Goal: find the pressure at which ScRu (CsCl type) has a maximum zone-centre phonon frequency without LO shift of 237 cm⁻¹ within 2 cm⁻¹, using PBE calculations in Quantum ESPRESSO. Runs are possible only at 0, 4, 8, 12 and 16 GPa.

At 0 GPa, the first run gives 209 cm⁻¹. Starting from an extreme setting gave a value that was too low. That leaves settings on one side only, and 8 GPa comes next, with a result of 228 cm⁻¹. By a linear estimate, the target lies at about 11.8 GPa. Running at the nearest setting, 12 GPa, yields 236 cm⁻¹. This falls within the tolerance, so the search for 237 cm⁻¹ ends with three runs.